The question here is at which thickness of a hydrogen-capped film with (110) faces the band gap of GeSn (zinc blende) reaches 1.4 eV, within 0.1 eV. We answer it with PBEsol calculations in GPAW. The structures used here come from an earlier relaxation with PBE. Only a fixed set of settings is available for runs, namely 4.4, 6.6, 8.8 and 11 Å.

At 6.6 Å, the first calculation gives 0.8 eV.
The value is too low, but one run does not show the direction. We try 8.8 Å next and get 0.6 eV.
The last step went the wrong way, so the next run is on the other side, at 4.4 Å. It gives 1.4 eV.
This falls inside the tolerance, so the search is finished.